### Crystals that contain aluminium: screening for a target formation energy

Among 11 crystals that contain aluminium, we look for a formation energy of -0.31 eV/atom within 0.06 eV/atom, running MACE-MPA-0 calculations in MACE 0.3.16 for one candidate at a time.

The candidates and their volumes per atom, known from earlier calculations, appear in the table.

| candidate | structure | volume per atom (Å³) |
|---|---|---|
| Al5InAs3P3 | Cm | 22.806 |
| Ti4AlAsC2 | P-6m2 | 13.524 |
| YAl2InN4 | I-4m2 | 11.533 |
| Nb3Al4Co3Cu2 | C222 | 14.428 |
| AlGaIn2O4 | P-3m1 | 12.971 |
| Al5BN6 | R3 | 9.742 |
| Al2Ni | C2/m | 13.623 |
| AlIn4SbP4 | I-4 | 26.696 |
| AlIn3SbP3 | R3m | 27.080 |
| TaAlCuPt | F-43m | 14.982 |
| Al2Cd3O6 | R3m | 12.895 |

For crystals that contain aluminium, earlier results show that the formation energy mostly rises with the volume per atom, with a larger volume per atom giving a higher formation energy. This steers the search. The search begins with AlIn3SbP3. Its formation energy is -0.24 eV/atom. The result is too high, so we move to a crystal with a smaller volume per atom: AlIn4SbP4, with 26.696 Å³. It gives -0.26 eV/atom. This is the crystal in question, and the search ends after two runs.